**Selecting from crystals of two elements by effective electron mass**

The aim is to find, among 13 crystals of two elements, a crystal whose effective electron mass is 0.461 mₑ to within 0.030 mₑ. The effective electron mass was computed with r2SCAN+rVV10 in VASP 6.6.1, one candidate at a time. The geometries entering these calculations come from a prior relaxation with PBE+D3(BJ).

For each candidate, the minimum direct gap is already known from earlier calculations, as listed below.

| candidate | minimum direct gap (eV) |
|---|---|
| WS2 (R3m) | 2.06 |
| AuBr (P4_2/ncm) | 1.75 |
| Ta2Se5 (Pmmn) | 1.08 |
| Sc2Se3 (R-3m) | 2.06 |
| BiI (C2/m) | 0.83 |
| MoS2 (P6_3/mmc) | 1.82 |
| Tl2O (R-3m) | 0.73 |
| HfSe2 (CdI2 type) | 1.67 |
| SnCl4 (P2/c) | 2.72 |
| GaS (P6_3mc) | 2.10 |
| AuI (P4_2/ncm) | 1.86 |
| MoS2 (R3m) | 1.89 |
| HfCl4 (P2/c) | 4.39 |

The choice is guided by earlier results for crystals of two elements: those with a larger minimum direct gap mostly also have a larger effective electron mass.

The search begins with MoS2 (P6_3/mmc). Its effective electron mass is 0.564 mₑ.

This is above the target, so we turned to HfSe2, whose minimum direct gap of 1.67 eV is smaller. Its result is 0.444 mₑ.

This crystal is the one we were looking for, and the search ends here.